# Progress on adjusting strain along a shortest lattice vector under uniaxial stress to bring the electron affinity of MoS2 (single layer) to a target value

We want to find the strain along a shortest lattice vector under uniaxial stress at which the electron affinity of MoS2 (single layer) comes to 4.305 eV, to within 0.005 eV, using PBE calculations in VASP 6.6.1. The setup allows runs at -0.5, 0, +0.5 and +1 % only, and nothing in between.

The search begins at -0.5 %, with a result of 4.215 eV. The first run already used the setting at the end of the range, and its value came out too low. Only settings on one side remain, so the next run used +0.5 %, which gave 4.276 eV.

Drawing a straight line through the last two results puts the target at roughly +0.98 %. The next run was therefore at +1 %, the nearest available setting, and gives 4.306 eV. The value is within the tolerance, and we stopped the search at this point, after three runs in total.